## Finding the biaxial strain in the (001) plane at which Mo4Te3SeS4 (Pm) reaches a target density

To find the biaxial strain in the (001) plane that brings the density of Mo4Te3SeS4 (Pm) to 6.52 g/cm³ (tolerance 0.01 g/cm³), we ran a series of PBE+D3(BJ) calculations in VASP. Only the settings -0.5, 0, +0.5 and +1 % are accessible in the present set of runs.

A first calculation at +0.5 % results in 6.50 g/cm³.

At this stage the result was too low. It is known that stretching a crystal usually lowers its density, so 0 % was chosen next, giving 6.55 g/cm³. Linear interpolation between the results for the adjacent settings 0 % and +0.5 % reaches the target of 6.52 g/cm³ at about +0.30 %, but no available setting lies there. Both results fall outside the tolerance, and the closer one, 6.50 g/cm³, belongs to +0.5 %.